### Thickness of a film with (10-10) faces needed for a chosen minimum direct gap in InAs (wurtzite)

This search finds the thickness of a film with (10-10) faces for which the minimum direct gap of InAs (wurtzite) equals 1.0 eV within 0.1 eV. Calculations: RPBE, GPAW 26.7.0. All crystal structures had been relaxed with PBE before these calculations. We can only run the calculations at 3.8, 7.6, 11.3 and 15.1 Å.

Starting at 3.8 Å yields 1.6 eV.
The first run used an end setting and gave a value that was too high. Only settings on one side remain. The next is 11.3 Å, which gives 0.7 eV.
At 3.8 Å and 11.3 Å the value is on opposite sides of the target. A run at 7.6 Å gives 0.9 eV.
That matches 1.0 eV within the tolerance, and the search is done.